Searching crystals of three elements for a target mean nearest-neighbour distance

Which of these 9 crystals of three elements has a mean nearest-neighbour distance of 2.87 Å, within 0.02 Å? We find out by running LDA in SIESTA 5.4.2 on one candidate at a time.

For each candidate, the mean atomic mass is already known. Here it is:

```
candidate         structure  mean atomic mass (u)
NaBrF                I4/mmm                    41
Mg5HgO6               P-6m2                    35
NbMo2N3               P-3m1                    54
ZrInNi2             Heusler                    81
HfPtS4                 P2/m                    84
LiZr2Sb3              P-4m2                    92
Al4As3P                Amm2                    45
SrHfO3     cubic perovskite                    63
BaRh2B2              I4/mmm                    73
```

If we look at earlier results for crystals of three elements, a higher mean atomic mass mostly comes with a larger mean nearest-neighbour distance. We choose the next candidate with that in mind.

We begin with BaRh2B2 and get 2.35 Å. That is too low, so we pick a crystal with a higher mean atomic mass: LiZr2Sb3, at 92 u, which gives 2.87 Å. We hit the target with LiZr2Sb3, at 2.87 Å, after two runs.